We search 11 crystals of the NiAs type for a crystal with a lattice parameter c of 5.564 Å, accepting deviations up to 0.080 Å. Each candidate is calculated separately with optB86b-vdW in VASP. The following table lists the mean atomic mass of each candidate, which is already known.

```
candidate  mean atomic mass (u)
WN                         98.9
SiSn                       73.4
PdSi                       67.3
TaSi                      104.5
InSn                      116.8
ZrN                        52.6
NbN                        53.5
SiC                        20.0
AuSn                      157.8
NiSn                       88.7
InS                        73.4
```

Earlier results for crystals of the NiAs type show that those with a higher mean atomic mass mostly also have a larger lattice parameter c, and this guides the choice of the next candidate. As the first candidate we take ZrN. Its lattice parameter c comes out at 5.478 Å. Since the result lies below the target, we turn to a crystal with a higher mean atomic mass, namely NbN at 53.5 u. It gives 5.556 Å. This lies within the tolerance around the target of 5.564 Å, so this crystal is the one sought, found after two runs.